Among 12 crystals that contain strontium, I look for one with an effective hole mass of 1.62 mₑ, allowing 0.05 mₑ either way. Each candidate is calculated separately with r2SCAN in the unnamed code.

Earlier calculations give the minimum direct gap of each candidate, listed in the table below.

\begin{tabular}{lrr}
\hline
candidate & structure & minimum direct gap (eV) \\
\hline
SrCaO2 & R-3m & 4.12 \\
SrTaNO2 & I4/mcm & 1.21 \\
SrZrO3 & P6\_3/mmc & 3.91 \\
Sr3Al2O6 & I4/mmm & 2.78 \\
SrCeO3 & P3m1 & 2.28 \\
Sr2Sb2S3O2 & C2/m & 1.44 \\
SrHfAl2O6 & I-42m & 3.73 \\
SrTiO3 & P6\_3/mmc & 2.24 \\
SrCaS2 & P4/mmm & 2.85 \\
SrHfO3 & P6\_3/mmc & 4.31 \\
SrSc2TiO6 & P4/mmm & 0.41 \\
SrCaCd4As4 & C2/m & 0.70 \\
\hline
\end{tabular}

Among crystals that contain strontium, a larger minimum direct gap mostly goes with a larger effective hole mass, as earlier results show. This tells me which candidate to try.

I start with Sr2Sb2S3O2, whose effective hole mass comes out as 0.56 mₑ. Since the value is too low, I choose a crystal with a larger minimum direct gap, namely SrHfAl2O6 at 3.73 eV. Its result is 1.01 mₑ. The value falls short of the target, so I move to SrHfO3, whose minimum direct gap of 4.31 eV is larger. The calculation gives 1.66 mₑ. After three runs, SrHfO3 gives 1.66 mₑ and so meets the target.